# Search over the biaxial strain in the (110) plane for a target volume per atom of MgZnCu6 (P4/mmm)

The biaxial strain in the (110) plane at which the volume per atom of MgZnCu6 (P4/mmm) reaches 12.33 Å³, within 0.02 Å³, is sought by calculations with r2SCAN in VASP. Calculations are available for -1.6, -0.8, 0, +0.8 and +1.6 % only.

The search is started at 0 %, which gives 12.45 Å³.

It is known that stretching a crystal usually gives it more volume. As the current value is too high, -1.6 % is run next and gives 12.21 Å³.

Linear estimation from the last two results gives about -0.80 %. At -0.8 %, the nearest setting available, 12.33 Å³ is obtained.

The target of 12.33 Å³ is met within the tolerance, and the search is stopped.